At which pressure does the density of La4InSi4Sn (P4/m) reach 6.02 g/cm³, within 0.03 g/cm³? We answer this with PBE calculations in VASP 6.6.1. The available runs cover 0, 1.5, 3, 4.5 and 6 GPa and no other settings.

A first run at 3 GPa returns 6.14 g/cm³. The current result is too high, and pressure raises the density. The next run therefore uses 1.5 GPa and yields 6.00 g/cm³. With the result inside the tolerance around the target of 6.02 g/cm³, the search finishes after two runs. Interpolating between the runs puts exactly 6.02 g/cm³ at about 1.71 GPa.